This report follows a search among 13 crystals of three elements. The target is a mean nearest-neighbour distance of 1.90 Å within 0.03 Å, and we calculate each candidate with r2SCAN in the unnamed plane-wave code.

The following table gives the known mean atomic mass for each candidate.

```
candidate              mean atomic mass (u)
TaNiGe (P6_3mc)                      104.09
MnPdSb (half-Heusler)                 94.37
SiCO4 (P-6m2)                         17.35
GaInSe3 (R-3)                         84.29
TaNb3N4 (P-6m2)                       64.46
YAuSe2 (P3m1)                        110.95
Ga2SbP (P-4m2)                        73.05
ZrSi7C8 (P3m1)                        23.99
ZnPbO3 (R-3)                          64.12
K4CdAs2 (R-3m)                        59.81
Zr4Se3S5 (P1)                         63.51
Al2AsP (P3m1)                         39.96
Zn3CdO4 (P4/mmm)                      46.57
```

The choice follows a trend from earlier results for crystals of three elements: where the mean atomic mass is higher, the mean nearest-neighbour distance is mostly larger. The search begins with ZnPbO3. Its mean nearest-neighbour distance is 2.06 Å. Too high. We therefore turn to Zn3CdO4, whose mean atomic mass is lower at 46.57 u, and obtain 2.09 Å. Zn3CdO4 does not follow the rule of thumb: its result moves away from the target. Other factors besides mean atomic mass play a part, and we keep searching. To bring the value down, we take Al2AsP, a crystal with a lower mean atomic mass of 39.96 u. The result is 2.40 Å. For Al2AsP, the value moves the wrong way despite its mean atomic mass. So mean atomic mass is not the only factor, and the search continues. We are above the target and move to a lower mean atomic mass: SiCO4, at 17.35 u, yields 1.42 Å. The linear estimate through the last two points is a mean atomic mass of 28.42 u. The nearest candidate still open is ZrSi7C8, with 23.99 u. The result is 1.91 Å. The result identifies this crystal as the one sought, which completes the search.